This section describes a search for the pressure at which the calculated density of ZnCd4HgS6 (Cm) equals 5.11 g/cm³ within 0.02 g/cm³. All runs used PBE as implemented in VASP. Runs are available at 0, 1, 2, 3 and 4 GPa and at no other settings.

The first run, at 0 GPa, gives 4.99 g/cm³. The value obtained so far is too low. Since pressure raises the density, the next run was made at 1 GPa, which gives 5.08 g/cm³. The previous step fell short of the target while moving the right way. The next setting, 2 GPa, gives 5.16 g/cm³. Between the neighbouring settings 1 GPa and 2 GPa the result passes through the target of 5.11 g/cm³, but neither setting itself comes within the tolerance. The best available result is therefore that for 1 GPa, 5.08 g/cm³. On a linear interpolation, the target corresponds to about 1.4 GPa.